Using PBEsol in VASP 6.6.1, we look for the biaxial strain in the (001) plane that brings the volume per atom of BiSb3Te4Se2 (Cm) to 30.231 Å³, within 0.060 Å³. We treat the settings as a discrete list: -1.6, -0.8, 0, +0.8 and +1.6 %. A run at any value outside this list is not possible.

We start with 0 % and obtain 30.541 Å³.

So far the result is too high. We know that stretching a crystal usually gives it more volume. This points us to -1.6 %, and the run there gives 29.972 Å³.

We fit a straight line to the last two runs and read off about -0.87 %. The run at -0.8 %, nearest to that, gives 30.253 Å³.

This result meets the target within the tolerance, and the search ends.